# Finding the thickness of a film with (110) faces at which AlP (zinc blende) reaches a target minimum direct gap

The task is to tune the thickness of a film with (110) faces for AlP (zinc blende) until its minimum direct gap is 1.77 eV, give or take 0.04 eV. Each run is a PBE calculation in PySCF 2.15.1. These calculations start from structures relaxed with PBEsol. Only 3.9, 7.7, 11.6 and 15.5 Å can be used as settings.

Starting at 15.5 Å gives 1.66 eV.

As the first run was made at an end of the range and fell short, there is just one direction left to explore. Trying 7.7 Å gives 1.79 eV.

The tolerance is met, and no further run is needed.